**Finding the strain along [010] under uniaxial stress that gives CaI2 (Pnnm) a target volume per atom**

This workflow looks for the strain along [010] under uniaxial stress that brings the volume per atom of CaI2 (Pnnm) to 41.89 Å³, with a tolerance of 0.01 Å³. The calculations use r2SCAN in the unnamed code. Only the settings -0.8, 0, +0.8 and +1.6 % can be computed.

The search starts at 0 %, where the result is 41.76 Å³. The next setting follows from the fact that stretching a crystal usually gives it more volume. Since the value so far is too low, the run is made at +1.6 %, and the result is 41.90 Å³. With this result inside the tolerance, the workflow stops, having used two runs in total. Interpolating the results gives about +1.486 % as the setting where exactly 41.89 Å³ would be reached.